A target band gap among crystals that contain aluminium

The task is to find a crystal with a band gap of 1.322 eV, within 0.200 eV, among 14 crystals that contain aluminium. Each candidate is calculated separately with PBE in SIESTA. For each candidate, the mean nearest-neighbour distance is already known from previous calculations. The table below shows these values.

<table>
<tr><th>candidate</th><th>structure</th><th>mean nearest-neighbour distance (Å)</th></tr>
<tr><td>AlGaSe3</td><td>R3c</td><td>2.5694</td></tr>
<tr><td>ScAl2GaSiO8</td><td>Cm</td><td>1.8541</td></tr>
<tr><td>Ti2TaAl3</td><td>Pmmm</td><td>2.8247</td></tr>
<tr><td>Al3Ga4As4N3</td><td>R3m</td><td>2.1532</td></tr>
<tr><td>AlIn3As2P2</td><td>Pm</td><td>2.5248</td></tr>
<tr><td>LaAlAsP</td><td>Pmm2</td><td>2.6424</td></tr>
<tr><td>Al3SbAs2</td><td>I-4m2</td><td>2.5448</td></tr>
<tr><td>Ti3AlN</td><td>Pm-3m</td><td>2.2393</td></tr>
<tr><td>LuSc2AlO6</td><td>R3</td><td>2.0126</td></tr>
<tr><td>KAlSiO4</td><td>P6_3</td><td>1.8494</td></tr>
<tr><td>AlAgO2</td><td>R-3m</td><td>1.9941</td></tr>
<tr><td>Al3Ga2As3P2</td><td>R3m</td><td>2.4409</td></tr>
<tr><td>Ta2Al5Rh</td><td>P4/mmm</td><td>2.7425</td></tr>
<tr><td>Zn2AlGa2InO8</td><td>C2/m</td><td>1.9965</td></tr>
</table>

Among crystals that contain aluminium, a larger mean nearest-neighbour distance has in earlier results mostly gone together with a smaller band gap. The search draws on this tendency.

For Al3Ga2As3P2, the first candidate, the calculation yields 1.045 eV. The value lies below the target. A smaller mean nearest-neighbour distance is called for, and Ti3AlN, at 2.2393 Å, gives 0.000 eV. The result for Ti3AlN moved away from the target, against the rule of thumb. The mean nearest-neighbour distance is evidently not all that counts. The search continues. The next candidate, AlAgO2, has a smaller mean nearest-neighbour distance of 1.9941 Å, since the last result was too low. It gives 1.370 eV. With this result the target is met within the tolerance. This crystal is the answer, and the search took three runs.